## Determination of the pressure yielding a specified density for CuSbF4 (Cmmm)

Calculations with PBEsol in VASP 6.6.1 were used to find the pressure at which CuSbF4 (Cmmm) attains a density of 5.179 g/cm³, within 0.040 g/cm³. The settings available for the runs are limited to 0, 3, 6 and 12 GPa.

A first run was made at 12 GPa and gave 5.641 g/cm³. The result up to this point was too high. This, together with the fact that pressure raises the density, led to 3 GPa being calculated next, and 5.157 g/cm³ was obtained. This lies within the tolerance, and the search was ended after two runs.